# Determination of the biaxial strain in its plane at which HfTeSe (single layer) attains a prescribed maximum zone-centre phonon frequency without LO shift

For HfTeSe (single layer), the biaxial strain in its plane is sought at which the maximum zone-centre phonon frequency without LO shift equals 187.1 cm⁻¹ within a tolerance of 0.8 cm⁻¹. The calculations are done with PBE in GPAW. The settings for which runs can be made are limited to 0, +1.2, +2.4 and +3.6 %. Values between or beyond these cannot be calculated.

At 0 %, the first calculation yields 203.3 cm⁻¹. The first run, at the extreme setting, gave a value that was too high, which leaves only one direction open. The run at +2.4 % comes next and yields 192.6 cm⁻¹.

The straight line through the two most recent results meets the target at roughly +3.6 %. At +3.6 %, the nearest setting available, the result is 187.1 cm⁻¹. The result agrees with the target of 187.1 cm⁻¹ within the tolerance, so the search is complete after three runs.